This search concerns NbN (rock salt). We want its density to come to 8.35 g/cm³, within 0.01 g/cm³, by choosing the pressure. Each setting is calculated with PBE in GPAW 26.7.0. The calculations can be done only at 0, 1.5, 3 and 4.5 GPa.

The first setting tried is 0 GPa. It yields 8.28 g/cm³.

So far the result is too low. Since pressure raises the density, we move to 3 GPa. The result is 8.36 g/cm³.

This result matches 8.35 g/cm³ within the tolerance. So the search is complete.

Interpolation gives a finer answer. Exactly 8.35 g/cm³ would need about 2.63 GPa.